Crystals of the Cu3Au type that contain gold screened for a target Fermi velocity

The question is this. Which of 8 crystals of the Cu3Au type that contain gold has a Fermi velocity of 3.643 ×10⁵ m/s, within 0.300 ×10⁵ m/s? The Fermi velocity is calculated for one candidate at a time, with r2SCAN in VASP.

The table below gives the mean nearest-neighbour distance of each candidate, taken from earlier calculations.

```
candidate,mean nearest-neighbour distance (Å)
AuRh3,2.7482
MnAu3,2.8964
AuPd3,2.8046
ZnAu3,2.8707
MgAu3,2.9043
NiAu3,2.8175
Ni3Au,2.5907
Au3Pb,3.0655
```

For crystals of the Cu3Au type that contain gold, earlier results indicate that the mean nearest-neighbour distance and the Fermi velocity tend to rise together. This informs which candidate to try. The first candidate is AuRh3. Its Fermi velocity comes out as 2.895 ×10⁵ m/s. This is too low. The next candidate should have a larger mean nearest-neighbour distance. We take AuPd3, with a mean nearest-neighbour distance of 2.8046 Å. It gives 3.078 ×10⁵ m/s. The result lies below the target. We therefore turn to a crystal with a larger mean nearest-neighbour distance: NiAu3, at 2.8175 Å. Its value is 4.825 ×10⁵ m/s. The search ends here without a match. The results so far, together with the rule that guided the search, place the wanted crystal at a mean nearest-neighbour distance between 2.8046 Å and 2.8175 Å. None of the untried candidates lies in that range. The closest result was that of AuPd3, at 3.078 ×10⁵ m/s.